# Looking among crystals that contain silver for a given band gap

To find a crystal with a band gap of 2.68 eV, within 0.10 eV, among 13 crystals that contain silver, we calculate the band gap of the candidates one by one, with SCAN0 in VASP 6.6.1. Before these calculations, the structures had been relaxed with a different method, HSE06. Each candidate's mean atomic mass is known in advance. Here they are.

```
candidate           mean atomic mass (u)
Ag2GeS3 (Cmc2_1)                    64.1
AgGaS2 (I-42d)                      60.4
Mg2AlAgS4 (I-4)                     39.0
ZnCuAgSiSe4 (I-4)                   72.6
CuAgHgSiSe4 (I-4)                   89.5
MgCuAgSiSe4 (I-4)                   67.5
Mg2AlAgS4 (I-42m)                   39.0
Mg2AlAgS4 (Aem2)                    39.0
Al2CuAgTe4 (P1)                     92.0
AlGaAg2S4 (P222_1)                  55.1
Mg2AlAgS4 (Ama2)                    39.0
AlGaAg2S4 (I-4)                     55.1
GaCd2AgS4 (I-42m)                   66.3
```

Among crystals that contain silver, a higher mean atomic mass has mostly gone with a smaller band gap in earlier results. We use this to decide which candidate to try. For Mg2AlAgS4 (I-4), the first candidate, the band gap is 4.47 eV. We are above the target, so we move to a higher mean atomic mass and take ZnCuAgSiSe4 (72.6 u). The result is 2.26 eV. Treating the last two results as lying on a straight line, we expect the target near a mean atomic mass of 66.2 u. We take GaCd2AgS4, whose mean atomic mass of 66.3 u is closest, and get 2.96 eV. If we draw a straight line through the last two results, the target falls at a mean atomic mass of roughly 68.8 u. The closest candidate left is MgCuAgSiSe4, at 67.5 u, which yields 2.71 eV. With this crystal the target of 2.68 eV is met, and the search ends after four runs.